## Screening crystals that contain lithium by refractive index

This section looks for a refractive index of 1.55 among 10 crystals that contain lithium, with a tolerance of 0.02. Calculations use PBEsol in VASP and are done one by one. The following table gives the band gap of every candidate. The values come from earlier calculations.

| candidate | structure | band gap (eV) |
|---|---|---|
| KLi2Sb | Heusler | 1.445 |
| KLi3I4 | Pm-3m | 3.610 |
| LiLuF4 | I4_1/a | 7.159 |
| LiO | P-62m | 1.887 |
| Li2HClO | Pnma | 5.162 |
| NaLi5S3 | Imm2 | 3.308 |
| CsLiS | P6_3/mmc | 2.299 |
| K3LiI4 | Pm-3m | 3.408 |
| Li2CdCl4 | spinel | 3.588 |
| Li2H4BrClO2 | P2_1/m | 4.989 |

Earlier results for crystals that contain lithium show that those with a larger band gap mostly have a lower refractive index. This guides the choice. First candidate: Li2CdCl4. Result: 1.80. The value is above the target, so we pick a larger band gap. Li2H4BrClO2 has 4.989 eV and gives 1.70. Linear estimate: a band gap of about 7.090 eV. Nearest candidate left: LiLuF4, with 7.159 eV. Result: 1.55. This meets the target of 1.55. The search ends here.